# Searching among crystals that contain vanadium for a chosen density

Which of 11 crystals that contain vanadium has a density of 5.7 g/cm³, within 0.4 g/cm³? To answer this, the density of one candidate after another is calculated with LDA in SIESTA.

The mean atomic mass of each candidate is known beforehand and appears in the table below.

| candidate | structure | mean atomic mass (u) |
|---|---|---|
| V3ZnCu3Pd | P4mm | 64.4 |
| VPtTe4 | P2/m | 126.1 |
| Ta2Nb2VMoN6 | P-6 | 64.9 |
| Ti3VW2N6 | Amm2 | 53.9 |
| Ta2VN3 | P-6m2 | 75.8 |
| V2N | P-31m | 38.6 |
| V2MnNiO7 | C2 | 29.8 |
| VW2N3 | R32 | 76.8 |
| VPt | Pmma | 123.0 |
| V2O5 | Pmm2 | 26.0 |
| V2ZnO6 | C2/m | 29.3 |

Previous work on crystals that contain vanadium indicates that a higher mean atomic mass usually accompanies a higher density. This relation helps decide which candidate to try next.

1. Starting with Ta2Nb2VMoN6, we obtain 10.1 g/cm³.
2. As the result exceeds the target, we turn to a crystal with a lower mean atomic mass, namely V2O5 (26.0 u), which yields 4.3 g/cm³.
3. A straight line through the last two results puts the target at a mean atomic mass of about 35.4 u. Of the crystals left, V2N comes nearest (38.6 u), and it gives 6.4 g/cm³.
4. Joining the last two results with a straight line points to a mean atomic mass of about 34.4 u. Among those still untried, V2MnNiO7 (29.8 u) is nearest, and its result is 4.4 g/cm³.

In total the search used four runs. By the results obtained and the rule that steered the choice of candidates, the crystal being sought should have a mean atomic mass somewhere between 29.8 u and 38.6 u. Since none of the remaining candidates lies in this range, the search ends without finding one. Among the results, V2N came closest with 6.4 g/cm³.